### Selecting from crystals that contain molybdenum by their maximum zone-centre phonon frequencies without LO shift

Which of 13 crystals that contain molybdenum has a maximum zone-centre phonon frequency without LO shift of 285.07 cm⁻¹, within 10.00 cm⁻¹? To find out, the maximum zone-centre phonon frequency without LO shift is calculated with PET-OMat-S in UPET for one candidate at a time.

Each candidate has a volume per atom known from earlier calculations. These values appear in the following table.

```
candidate       structure  volume per atom (Å³)
NbAl2Mo3N6           P3m1                   9.7
FeMoGe              P-62m                  13.7
Mo2AsP             Pmc2_1                  15.6
TiIr4Mo             F-43m                  15.8
Ti2Mo2Si3Ge            Pm                  15.3
AlRu2Mo3           P4/mmm                  14.9
Ti5MoN6              C2/m                   9.7
InMo4Se8            F-43m                  21.8
ZrHf2MoN4            P4mm                  11.5
TiAl6Mo              C2/m                  15.4
TiCu4Mo             F-43m                  13.3
WMoSi4               Cmme                  13.6
WMoSi        half-Heusler                  17.8
```

In the search that follows, one guide is the trend seen earlier for crystals that contain molybdenum: where the volume per atom is larger, the maximum zone-centre phonon frequency without LO shift is mostly lower.

Calculated first, FeMoGe has a maximum zone-centre phonon frequency without LO shift of 324.89 cm⁻¹. With the last value too high, AlRu2Mo3 is taken next, as its volume per atom (14.9 Å³) is larger. The calculation yields 338.04 cm⁻¹. With AlRu2Mo3, the result departs from the target rather than approaching it. This shows that the volume per atom is not all that matters, and the search continues. Being too high, the value points to a larger volume per atom. Accordingly, TiIr4Mo (15.8 Å³) is calculated next, giving 288.53 cm⁻¹. Here the target of 285.07 cm⁻¹ is met, and the crystal in question has been found after three runs.